Task: find the biaxial strain in the (100) plane at which the volume per atom of ScPb2SbO6 (P4/mmm) reaches 13.78 Å³, within 0.04 Å³. Calculations use r2SCAN+rVV10 in the unnamed plane-wave code. The search is confined to 0, +1.2, +2.4 and +3.6 %, since runs are possible at these settings only.

A first run at +1.2 % gives a value of 13.45 Å³. The result so far is too low, and stretching a crystal usually gives it more volume. On that basis the search continues with +2.4 %, which returns 13.65 Å³. A straight line through the last two runs reaches the target at about +3.2 %. The nearest available setting, +3.6 %, gives 13.86 Å³. The search stops here without a result inside the tolerance. The target, 13.78 Å³, falls between the values from the neighbouring settings +2.4 % and +3.6 %. Setting +3.6 % gives the closest value, 13.86 Å³. By linear interpolation, the target would be reached at about +3.1 %.